Which of 13 point defects in crystals that contain tungsten has a change in volume per atom of 2.4 %, within 0.2 %? To answer this, the change in volume per atom is calculated for one candidate at a time with r2SCAN+D3(BJ) in VASP 6.6.1. Each candidate's distance to the site's neighbours, from earlier calculations, appears in the table below.

| candidate | crystal structure | defect | mean distance to neighbours (Å) |
|---|---|---|---|
| WMo3Se2S6 | Pmm2 | Br-doped, cell of 24 atoms | 2.62 |
| WTeSe | P6_3mc | As-doped, cell of 24 atoms | 2.52 |
| W4TeSe6S | P3m1 | Br-doped, cell of 48 atoms | 2.64 |
| W3MoSe4S4 | Pm | P-doped, cell of 24 atoms | 2.40 |
| WMoTeSe3 | P-3m1 | 16.7% In | 2.82 |
| TaW3S8 | Pmm2 | Bi-doped, cell of 24 atoms | 2.63 |
| Nb2W2SeS7 | P3m1 | 14.3% Sb | 3.00 |
| ReW2MoSe8 | Pmm2 | As-doped, cell of 24 atoms | 2.54 |
| WSnSeS3 | P3m1 | P-doped, cell of 24 atoms | 2.44 |
| TaWSe2S2 | P3m1 | 12.5% P | 2.41 |
| WTeS | P3m1 | P-doped, cell of 36 atoms | 2.41 |
| WMoS4 | Pmma | P-doped, cell of 24 atoms | 2.41 |
| W2SeS3 | P3m1 | Br-doped, cell of 36 atoms | 2.66 |

For point defects in crystals that contain tungsten, earlier results indicate that the change in volume per atom is mostly larger where the distance to the site's neighbours is larger. This trend guides the choice. The first candidate is As-doped ReW2MoSe8, with a calculated change in volume per atom of -1.6 %. Because the last result is too low, Nb2W2SeS7 with 14.3% Sb is chosen next for its larger distance to the site's neighbours, 3.00 Å. It yields 2.9 %. Too high a result leads to WMoTeSe3 with 16.7% In, a candidate with a smaller distance to the site's neighbours (2.82 Å). The calculation gives 2.3 %. Since its value falls within the tolerance, this crystal is the one sought.